This search looks for the strain along [001] under uniaxial stress that gives Mo (bcc) a volume per atom of 15.343 Å³, within 0.020 Å³. All runs use AM05 in SIESTA 5.4.2. Only a fixed set of settings is available for runs, namely -2.4, -1.2, 0, +1.2 and +2.4 %.

At +1.2 %, the first calculation gives 15.440 Å³. Running −1.2 % next gives 15.253 Å³. The choice of side comes from the fact that stretching a crystal usually gives it more volume, and the value before it was too high. A linear estimate from the last two runs gives about 0.0 %. The nearest setting we can use is 0 %, and it gives 15.350 Å³. This falls inside the tolerance, so the search is finished.

Every run from the steps above, in order:

```
strain (%)  volume per atom (Å³)
1.2                       15.440
−1.2                      15.253
0                         15.350
```